Among 9 films that contain barium, we look for one with an electron affinity of 1.916 eV, to within 0.060 eV. Each candidate is calculated in turn, with PBE in GPAW. The crystal structures had been relaxed beforehand, using PBEsol. From earlier calculations we already know the band gap of each candidate:

| candidate | crystal structure | film | band gap (eV) |
|---|---|---|---|
| RbBa2PCl2(11-20) | P-6m2 | 4.5 Å | 1.1 |
| BaLaYHfO6(001) | – | 9 Å, Y at the surface | 3.2 |
| BaLaHfBiO6(001) | – | 9 Å, Bi at the surface | 2.8 |
| BaGe3(10-11) | P6_3/mmc | 3.8 Å | 0.5 |
| BaNaP(10-10) | P-62m | 13.6 Å | 0.6 |
| BaH2(010) | Pnma | 4.1 Å | 2.7 |
| BaSnS2(010) | P2_1/c | 6.0 Å | 2.0 |
| BaAg2S2(11-20) | P-3m1 | 8.6 Å | 1.2 |
| BaLa2HfO6(001) | – | 9 Å, La at the surface | 2.9 |

We can use a trend from earlier results. For films that contain barium, the electron affinity is mostly smaller where the band gap is larger.

Our first calculation, for BaAg2S2(11-20), gives 2.892 eV. Above the target, so we choose BaH2(010), whose band gap of 2.7 eV is larger, and obtain 1.424 eV. A straight line through the last two results puts the target at a band gap of about 2.2 eV. Of those left, BaSnS2(010) comes nearest (2.0 eV), and it gives 1.879 eV. Close enough to 1.916 eV. This crystal is the one we were after.